Crystals that contain silicon: search by band gap

This section searches 13 crystals that contain silicon for a band gap of 1.16 eV within 0.20 eV, calculating one candidate after another with mBJ in VASP. Crystal structures were relaxed beforehand with PBE.

Values of mean atomic mass, already known for all candidates, are as follows.

```
candidate       structure  mean atomic mass (u)
HfSi2SnO8           I-4m2                    40
Zr3Si3N8               R3                    34
ZrSi4GeN8              Pm                    28
ZrSi2N4                Cc                    29
TiSi5C6              P3m1                    22
ZnIn6SiN8            P3m1                    56
SiGeC2O8               P1                    21
YVSi2O8             I-4m2                    27
SiGe             wurtzite                    50
MnSiO4               Cmmm                    25
Hf3Si2Ge2SnO16       Pmm2                    46
SiGe5               P-62m                    65
Si2CO6               C222                    18
```

Among crystals that contain silicon, a higher mean atomic mass has in earlier results mostly gone with a smaller band gap. The choice of candidates follows this rule.

Starting with TiSi5C6, the calculated band gap is 1.46 eV.

The result exceeds the target. The next candidate has a higher mean atomic mass: MnSiO4 (25 u), giving 1.11 eV.

With this result the crystal matches the target of 1.16 eV within the tolerance, and the search stops.